**Screening crystals that contain indium for estimated Vickers hardness**

Among 9 crystals that contain indium, the one sought has an estimated Vickers hardness of 5.76 GPa, allowing 0.07 GPa. Its estimated Vickers hardness is obtained candidate by candidate with PET-OMAD-S in UPET. Known values of the bulk modulus from earlier calculations are collected for all candidates here.

```
candidate,bulk modulus (GPa)
Al2In2Sb3P (R3m),50.16
In5Sb3As2 (Imm2),46.44
Al2In2SbAsP2 (Pm),61.02
Al4In4Sb7As (Fmm2),47.30
Al2Ga2InAs5 (Cm),62.21
Al2InSbAs2 (Imm2),56.15
Ga2In3As4P (Imm2),59.16
Al2GaIn3Sb6 (C2),44.78
Al2GaInP4 (P-42m),77.13
```

Earlier results for crystals that contain indium show that those with a higher bulk modulus mostly have a higher estimated Vickers hardness. This guides the choice among the candidates.

The first candidate is Ga2In3As4P, with an estimated Vickers hardness of 4.38 GPa.

Since the result falls short of the target, Al2GaInP4 follows, its bulk modulus being higher at 77.13 GPa. The result is 5.74 GPa.

That value meets the target of 5.76 GPa, so this crystal is the one looked for.